## Screening crystals that contain fluorine for a wanted band gap

We have 10 crystals that contain fluorine and want the one whose band gap is 1.10 eV, within 0.20 eV. Each candidate gets its own LDA calculation in the unnamed code, one after another. The earlier calculations give us the volume per atom of every candidate, as the table shows:

| candidate | structure | volume per atom (Å³) |
|---|---|---|
| InF3 | R-3c | 13.58 |
| InF | zinc blende | 23.37 |
| MgF2 | Pa-3 | 9.62 |
| Zn3Sb4O6F6 | I-43m | 13.66 |
| CaF2 | fluorite | 12.59 |
| RbCdCO3F | P-6m2 | 13.75 |
| KCdCO3F | P-6m2 | 13.15 |
| K2TiF6 | P-3m1 | 13.14 |
| Y2CF2 | P-3m1 | 13.94 |
| BaMgAsF | P4/nmm | 21.67 |

Earlier results for crystals that contain fluorine show that a larger volume per atom mostly goes with a smaller band gap, and we use that to pick the next candidate. The first candidate is CaF2, with a band gap of 7.38 eV. We're above the target, so we pick InF, whose volume per atom of 23.37 Å³ is larger. That gives 1.18 eV. So this is the crystal we were looking for.